The task is to find which of 13 crystals of space group P6mm has a density of 2.010 g/cm³, within 0.200 g/cm³. The density is calculated for one candidate at a time, with PBE in VASP 6.6.1. What we know beforehand is the mean atomic mass of every candidate, listed here:

| candidate | mean atomic mass (u) |
|---|---|
| GaInN | 66 |
| K2H5 | 12 |
| La3MgTe2 | 116 |
| BiO4 | 55 |
| Al3B2Sb | 37 |
| HfGa2As2 | 94 |
| NdTl2P3 | 108 |
| Si4F | 26 |
| Mg2Cd3Te | 86 |
| HfB5C2 | 32 |
| In2TeBr4 | 97 |
| Si7N | 26 |
| AuW2N3 | 101 |

For crystals of space group P6mm, earlier results indicate that the mean atomic mass and the density mostly rise together, with a higher mean atomic mass going with a higher density. We let this guide the search.

The search starts with Mg2Cd3Te, for which the result is 5.436 g/cm³. That is too high, so the next candidate should have a lower mean atomic mass: BiO4, with 55 u, which gives 6.080 g/cm³. The result for BiO4 does not follow the expected trend and lies further from the target. So the mean atomic mass is not all that counts, and the search goes on. Since the result is above the target, we turn to a crystal with a lower mean atomic mass, namely K2H5 (12 u). It gives 0.677 g/cm³. As this falls short, the next choice is Si4F, whose mean atomic mass of 26 u is higher, and its result is 1.900 g/cm³. This crystal satisfies the target of 2.010 g/cm³, which ends the search.